Searching crystals that contain sulfur for a target mean nearest-neighbour distance

Which of 12 crystals that contain sulfur has a mean nearest-neighbour distance of 2.249 Å, within 0.008 Å? We calculate the mean nearest-neighbour distance for one candidate at a time, using r2SCAN in VASP 6.6.1.

Below is the known mean atomic mass for each candidate.

| candidate | structure | mean atomic mass (u) |
|---|---|---|
| ZnCd3Se2S2 | P3m1 | 78 |
| TaS | NiAs type | 107 |
| Zn4Te2SeS | P3m1 | 78 |
| Zn3CdSe3S | R3m | 72 |
| V2SiAs2S2 | P-6m2 | 49 |
| Cd6TeSe2S3 | Cm | 88 |
| MgZrS3 | Cm | 42 |
| Sc2GeTe2S2 | Imm2 | 69 |
| MgCd3SeS3 | R3m | 67 |
| Ta3WS8 | Cmmm | 82 |
| Li2S3 | Cmc2_1 | 22 |
| ZrTi3S8 | C222 | 41 |

Earlier results for crystals that contain sulfur show a trend. Those with a higher mean atomic mass mostly have a larger mean nearest-neighbour distance. I used this to choose the next candidate.

The first candidate is ZrTi3S8. Its mean nearest-neighbour distance comes out as 2.414 Å. The result is above the target. The next candidate should have a lower mean atomic mass. We choose Li2S3, at 22 u. It gives 2.251 Å. That matches the target of 2.249 Å within the tolerance. The search ends with this crystal.